We search among 14 point defects in crystals that contain bismuth for one with a substitution energy of -0.285 eV. A difference of 0.070 eV is allowed. Each candidate is calculated in turn with MACE-MPA-0+D3(BJ) in MACE. Below is the distance to the site's neighbours of each candidate, as found in earlier calculations.

| candidate | crystal structure | defect | mean distance to neighbours (Å) |
|---|---|---|---|
| ScGaBi2O6 | R3 | Ge-doped, cell of 40 atoms | 2.343 |
| Bi2Sb4Te9 | P-1 | I-doped, cell of 30 atoms | 3.220 |
| SrBi2O6 | P-31m | Cl-doped, cell of 27 atoms | 2.701 |
| Ti4Bi2O11 | C2/m | P-doped, cell of 34 atoms | 2.148 |
| BiSbTe2Se | R3m | I-doped, cell of 30 atoms | 3.200 |
| BiI | C2/m | Te-doped, cell of 24 atoms | 2.948 |
| AlGaBi2O6 | R3 | Sn-doped, cell of 40 atoms | 2.199 |
| Bi2S3 | – | Br-doped, sheet, cell of 30 atoms | 3.135 |
| MnBi2Te4 | – | Al-doped, sheet, cell of 28 atoms | 2.880 |
| BiPO5 | Cc | Ge-doped, cell of 42 atoms | 2.352 |
| Bi2Sb2Te3S3 | R3m | Sn-doped, cell of 30 atoms | 2.848 |
| BiSb3Te5S | R3m | Se-doped, cell of 40 atoms | 2.838 |
| Bi3SbTe5Se | R3m | S-doped, cell of 40 atoms | 2.787 |
| BiSb2Te3 | P3m1 | Cl-doped, cell of 36 atoms | 2.986 |

The distance to the site's neighbours helps us here. In earlier results for point defects in crystals that contain bismuth, crystals with a larger distance to the site's neighbours mostly had a lower substitution energy.

The first candidate is P-doped Ti4Bi2O11. Its substitution energy comes out as 6.796 eV. The result is too high. A crystal with a larger distance to the site's neighbours should help. We choose I-doped BiSbTe2Se, at 3.200 Å, and get -0.329 eV. So this is the crystal we were looking for.